## Tuning the maximum zone-centre phonon frequency without LO shift of SrTe (rock salt) by pressure

At which pressure does the maximum zone-centre phonon frequency without LO shift of SrTe (rock salt) reach 142.35 cm⁻¹, within 1.00 cm⁻¹? Calculations with PBEsol in VASP answer the question. Calculations are available only at 0, 1, 2 and 4 GPa.

The calculation at 0 GPa, the first in the series, gives 119.57 cm⁻¹. At the first setting, which lies at the edge of the range, the value was too low. The search continues on the only side left, with 1 GPa, and the result is 126.23 cm⁻¹.

By a linear estimate from the last two runs, the target lies at about 3.4 GPa. The closest setting that can be used is 4 GPa, and it gives 142.96 cm⁻¹. This meets the target of 142.35 cm⁻¹ within the tolerance, which ends the search.